Volume per atom search among crystals that contain selenium

Candidates: 13 crystals that contain selenium. Target volume per atom 24.9 Å³ ± 0.4 Å³. One calculation per candidate, r2SCAN+rVV10, the unnamed code. Candidates with their known mean atomic mass:

\begin{tabular}{lr}
\hline
candidate & mean atomic mass (u) \\
\hline
ZrSnSe4 (P-3m1) & 87.64 \\
W4SeS7 (P3m1) & 86.56 \\
HfSe3 (P2\_1/m) & 103.85 \\
SnSeS (P3m1) & 76.58 \\
PtSnSeS3 (P3m1) & 81.49 \\
GaInCu2Se4 (I-42m) & 78.44 \\
Ga5SbTe7Se2 (P3m1) & 101.43 \\
TaWSe2S2 (P3m1) & 97.81 \\
Sb4Se3S3 (P2/m) & 82.01 \\
VSbSe4 (P-6m2) & 81.43 \\
Re2Sn2Te7Se (P3m1) & 131.83 \\
HgPbSe2 (P3m1) & 141.43 \\
NaCuSe (P4/nmm) & 55.17 \\
\hline
\end{tabular}

The choice of candidates relies on earlier results for crystals that contain selenium, in which a higher mean atomic mass has mostly come with a larger volume per atom.

1. Start with Sb4Se3S3: 26.2 Å³.
2. Too high, so the search moves to a lower mean atomic mass. SnSeS, with 76.58 u, gives 24.7 Å³.

That meets the target of 24.9 Å³, so this crystal is the one looked for. Stopped after two runs.